The task is to find the biaxial strain in the (0001) plane that brings the minimum direct gap of Li2NbBiO6 (R-3) to 1.69 eV within 0.01 eV. To this end, calculations were performed with SCAN in GPAW. Structural relaxation had been carried out in advance with PBE, and the resulting geometries were used as given. It should be noted that results can be obtained only at 0, +0.75, +1.5 and +2.25 %.

The initial run was made at 0 % and produced 1.83 eV. The first run used the setting at one end of the range, and its value came out too high. That leaves only the settings on one side, so +0.75 % is tried next. It gives 1.79 eV.

A straight line through the last two runs reaches the target at about +2.62 %. The nearest available setting is +2.25 %, which gave 1.69 eV. This lies within the tolerance of the target, and the search is concluded after three runs.

The following table records each of these runs in the sequence in which it was performed.

| strain (%) | minimum direct gap (eV) |
|---|---|
| 0 | 1.83 |
| 0.75 | 1.79 |
| 2.25 | 1.69 |